Finding the pressure at which CaTe (rock salt) reaches a target density

At which pressure the density of CaTe (rock salt) comes to 4.95 g/cm³, within 0.03 g/cm³, is settled here by calculations with LDA in CP2K 2026.2. Only the settings 0, 2, 4, 6 and 8 GPa were available for the runs.

With 0 GPa as the first setting, the result is 4.61 g/cm³. It is known that pressure raises the density. With the present value too low, the next run therefore uses 2 GPa, which yields 4.80 g/cm³.

From a straight line through the last two points, about 3.6 GPa should reach the target. Running at the nearest setting, 4 GPa, gives 4.97 g/cm³. This is within the tolerance, so the search ends here.